# Dependence of the volume per atom of AlGaIn2Sb4 (P3m1) on biaxial strain in the (0001) plane

The target is a volume per atom of 31.39 Å³ for AlGaIn2Sb4 (P3m1), to within 0.10 Å³. The setting varied is biaxial strain in the (0001) plane, and each run uses PBEsol in CP2K. Runs exist for -2.4, -1.2, 0, +1.2 and +2.4 % only.

A first calculation at 0 % returns 32.60 Å³. At this point the value is too high. From physics, stretching a crystal usually gives it more volume, so -2.4 % comes next, with a result of 31.45 Å³. Here the result is close enough to 31.39 Å³ to fall within the tolerance, which ends the search.